For Zn2TeS (P3m1) we set out to find the biaxial strain in the (0001) plane at which its mean nearest-neighbour distance reaches 2.466 Å, within 0.001 Å, by calculation with PBE in GPAW. Only the settings 0, +1, +2 and +3 % were available for runs, and no values between them have been computed.

At 0 %, the first calculation returned 2.440 Å. The value obtained so far was too low, and since stretching a crystal usually moves its atoms apart, the search moved to +1 %, which gave 2.449 Å. From a linear estimate based on the last two runs we expected the target at about +2.9 %, so we ran at +3 %, the closest setting available, and obtained 2.466 Å. This lies within the tolerance, so the search ended here after three runs.